We search for the biaxial strain in the (001) plane that brings the mean nearest-neighbour distance of AlGa2As2P (Imm2) to 2.422 Å. The tolerance is 0.001 Å. All runs use PBE in CP2K. We can run at -1, -0.5, 0, +0.5 and +1 %. No other settings are possible.

The search begins with a run at 0 %, which gives 2.427 Å. The current value is too high. The next setting follows from physics, because stretching a crystal usually moves its atoms apart. We choose −0.5 %. It yields 2.422 Å. This result meets the target. The search stops after two runs.